Selecting a crystal by band gap from crystals that contain tin

Of 10 crystals that contain tin, one is sought whose band gap comes to 0.4 eV, within 0.1 eV. Each candidate is calculated in turn with LDA in Quantum ESPRESSO 7.5. All structures come from an earlier relaxation with PBE+D3(BJ).

The table lists the known mean atomic mass of every candidate.

```
candidate	structure	mean atomic mass (u)
HfSnSe2S2	P2/m	87
ZrSn4S10	P-3m1	59
Sn2SeS3	P3m1	69
HfSnO4	P-3m1	60
ZrHfSn2Se4S4	C2/m	79
PtSnSeS3	Pm	81
MgSnO3	P4mm	38
GeSn2Te3SeS2	P3m1	93
Sn4TeSeS6	P3m1	73
ZnSnPbS4	R3m	74
```

Among crystals that contain tin, a higher mean atomic mass has mostly gone with a smaller band gap in earlier results, and the search uses this as a guide.

For the first candidate, ZrHfSn2Se4S4, the band gap comes out as 0.0 eV. The result is too low. A crystal with a lower mean atomic mass follows, Sn2SeS3 at 69 u, and gives 0.5 eV. The result lies within the tolerance, so this crystal is the one sought. The search took two runs.